Calculations with GPAW, using PBE, are performed candidate by candidate in order to find which of 10 crystals of space group I4/m has a band gap of 2.02 eV, within 0.20 eV.

The table below lists the formation energy of each candidate, taken from calculations carried out previously.

| candidate | formation energy (eV/atom) |
|---|---|
| Ca2TaBiO6 | -2.4230 |
| ZrHfPb2O6 | -2.4795 |
| Sr2RuSnO6 | -1.9400 |
| Ca2HfSnO6 | -2.7314 |
| Sr2HfSnO6 | -2.7731 |
| Sc2AlRuO6 | -2.3404 |
| Ca4ZnO5 | -2.5633 |
| Ca2TiSnO6 | -2.6310 |
| Mg2HfSnO6 | -2.2728 |
| Cs2SrZnBr6 | -1.7010 |

Earlier results for crystals of space group I4/m show that those with a higher formation energy mostly have a smaller band gap, and this guides the choice of candidate.

For Ca2TiSnO6, the first crystal calculated, the band gap is 3.01 eV. The next candidate, Ca2TaBiO6, has a higher formation energy, namely -2.4230 eV/atom, since the last result was too high. Its value is 2.49 eV. On a linear estimate from the last two results, the target corresponds to a formation energy of roughly -2.2350 eV/atom. The closest remaining candidate is Mg2HfSnO6, at -2.2728 eV/atom, which yields 2.15 eV. As the value lies within the tolerance of the target, this crystal is the one sought, found after three runs.